The task is to find the share of O replaced by P at which Mg2As2O7 (C2/m) has a lattice parameter a of 8.12 Å, to within 0.08 Å. Each run uses PET-OMat-S+D3(BJ) in UPET. Runs can only be done at 0, 4.76, 7.14 and 14.29 %. Nothing in between is available.

The search begins at 4.76 %, with a result of 6.74 Å. This is too low, and a single run does not show which way to go. A second run at 14.29 % gives 8.13 Å. That is close enough to the target of 8.12 Å, so the search stops here after two runs.